This search identifies, among 12 crystals that contain aluminium, a crystal whose longitudinal speed of sound equals 4.861 km/s within 0.200 km/s, calculating one candidate at a time (PET-OMat-S, UPET 0.3.1). Earlier calculations give the mean nearest-neighbour distance of each candidate:

| candidate | structure | mean nearest-neighbour distance (Å) |
|---|---|---|
| AlCoCu | half-Heusler | 2.3932 |
| Ti5Al3N8 | C2/m | 2.0592 |
| AlGaIn2Se4S2 | P1 | 2.5079 |
| Al2BAsP2 | I-4m2 | 2.2451 |
| Al2AsP | P4/mmm | 2.5963 |
| TiAlMoC | P-3m1 | 2.2790 |
| AlGaPN | Pmm2 | 2.0831 |
| NbAl3Ni2 | P4/mmm | 2.5549 |
| Al2In3SbAs4 | Cm | 2.5816 |
| Sc2Al2GaN5 | Imm2 | 1.9577 |
| Al4SbAs3 | Pm-3m | 2.7212 |
| Al4Ni3Ru | P4/mmm | 2.5194 |

Earlier results show that crystals that contain aluminium with a larger mean nearest-neighbour distance mostly have a lower longitudinal speed of sound. The selection follows this trend.

The first candidate, Al2AsP, gives 6.448 km/s.

The result exceeds the target. Next is Al4SbAs3, with a larger mean nearest-neighbour distance of 2.7212 Å, which yields 4.862 km/s.

This is the crystal sought, found after two runs.